Finding the biaxial strain in the (0001) plane that gives In2SeS (P-6m2) a wanted minimum direct gap

At which biaxial strain in the (0001) plane does the minimum direct gap of In2SeS (P-6m2) reach 0.8 eV, within 0.1 eV? This is answered with vdW-DF-C09 calculations in SIESTA. The available settings are -2, -1, 0 and +1 %. Runs at other values are not possible.

At 0 % the result is 0.4 eV. The value is below the target. With a single point the direction is not yet known, so we try -1 % next and get 0.6 eV. A straight line through the last two runs reaches the target at about -2.0 %. The nearest available setting is -2 %, which gives 0.8 eV. This is within the tolerance, so the search stops here.